On the biaxial strain in the (001) plane required for a chosen volume per atom in ZrPt3Si4 (Pm)

Using SevenNet at the SevenNet-l3i5 level, we search for the biaxial strain in the (001) plane at which ZrPt3Si4 (Pm) attains a volume per atom of 16.001 Å³, to within 0.040 Å³. Runs are available exclusively at -3, -1.5, 0, +1.5 and +3 %, and no intermediate settings were examined.

Starting at 0 %, we obtain 16.376 Å³.

The result to date is too high. It is established that stretching a crystal usually gives it more volume, so the search continues with −3 %, for which a value of 15.985 Å³ is obtained.

The result agrees with 16.001 Å³ to within the tolerance, so the search ends here, after two runs in total.